Which of 10 crystals of space group Amm2 has a minimum direct gap of 2.8 eV, within 0.1 eV? To find out, I calculated the minimum direct gap for one candidate at a time. I used PBE in VASP.

The next table shows one value per candidate. It is the volume per atom, taken from earlier calculations.

\begin{tabular}{lr}
\hline
candidate & volume per atom (Å³) \\
\hline
Ba3ZrHfSnO9 & 14.89 \\
Ba2Sr2RuMoO8 & 15.01 \\
SrCaHf2O6 & 14.12 \\
MgCd3S4 & 25.30 \\
ZrGeO3 & 14.55 \\
Ba2NbInO6 & 15.21 \\
NaLaHf2Se6 & 28.67 \\
Na5LiS6 & 21.95 \\
NaLaZr2O6 & 14.35 \\
AlGa3AsP3 & 21.53 \\
\hline
\end{tabular}

We use a trend to guide the search. For crystals of space group Amm2, earlier results link a larger volume per atom to a smaller minimum direct gap in most cases. First, ZrGeO3 is calculated. The result is 3.0 eV. The value lies above the target. A crystal with a larger volume per atom is therefore next. This is Ba2NbInO6, at 15.21 Å³. The result is 2.8 eV. This crystal meets the target. No further candidates need to be checked.